**A numerical search through crystals of space group P3m1 that contain arsenic for a wanted minimum direct gap**

The question is which of 12 crystals of space group P3m1 that contain arsenic has a minimum direct gap of 0.603 eV, within 0.090 eV. I calculate the minimum direct gap for one candidate at a time with mBJ in VASP. For the structures, I used those obtained earlier by relaxation with PBEsol. Known beforehand is the mean atomic mass of each candidate, as listed here:

```
candidate  mean atomic mass (u)
GaAl3As4                  56.29
Ga3SbAsP                  72.80
In3As2P                   87.55
B3SbAsP                   43.35
Al3AsP2                   36.30
Ga3As2P                   65.00
Al3SbAsP                  51.43
GaInAs2                   83.60
Al3As2P                   43.63
GaAlAs2                   61.64
AlGaInAs3                 72.72
NaAsTeSe                  76.12
```

I guide the choice by a trend seen in earlier results for crystals of space group P3m1 that contain arsenic: those with a higher mean atomic mass mostly have a smaller minimum direct gap.

I start with GaAlAs2. Its minimum direct gap comes out as 1.571 eV.

The value is above the target. I move to GaInAs2, whose mean atomic mass is higher (83.60 u), and obtain 0.590 eV.

The result is close enough to 0.603 eV, so this crystal is my answer.